This section searches 13 crystals of space group Pnma for one whose formation energy equals -2.59 eV/atom, allowing a deviation of 0.10 eV/atom. Each candidate is calculated separately in VASP with PBE+U.

For each candidate, the volume per atom has been determined in previous calculations, as summarised in the table below.

| candidate | volume per atom (Å³) |
|---|---|
| BaGd2Se4 | 30.12 |
| GdPtGe | 20.19 |
| RbNiSnO4 | 16.50 |
| GdTmMnB2 | 17.31 |
| GdGaO3 | 11.68 |
| LaVO3 | 12.61 |
| NaSrVO4 | 15.53 |
| PrFeO3 | 12.33 |
| Eu2YMn | 33.05 |
| EuAl2GeSn | 25.44 |
| NaVPbO4 | 16.08 |
| NaTiMnO4 | 11.35 |
| EuGaNi2 | 17.86 |

Earlier results for crystals of space group Pnma show that those with a larger volume per atom mostly also have a higher formation energy. This tendency guides the choice of candidates here.

The first candidate is EuGaNi2, with a formation energy of -0.28 eV/atom. This value is too high, so a crystal with a smaller volume per atom is considered next: NaTiMnO4, whose volume per atom is 11.35 Å³. It gives -2.65 eV/atom. With this result, the crystal sought has been found, the target of -2.59 eV/atom having been met after two runs.